**Share of P replaced by As needed for a target band gap of MgGeP2 (I-42d)**

Which share of P replaced by As brings the band gap of MgGeP2 (I-42d) to 2.105 eV, within 0.030 eV? Calculations with LAK, done in VASP, settle this. Before these calculations, the structures had been relaxed with PBE. Only the settings 0, 25, 50, 75 and 100 % can be computed.

The search starts at 100 %. The result is 1.322 eV. Run 1 was at an end of the available range. The value was too low. The search continues on the one remaining side. Setting 50 % gives 1.880 eV. Drawing a straight line through the last two results points to about 30 %. The next run is at 25 %, the nearest possible. It gives 2.022 eV. A linear estimate from the last two runs gives about 10 %. The run is made at 0 %, the nearest setting. Result: 2.103 eV. This lies within the tolerance. The search is complete after four runs.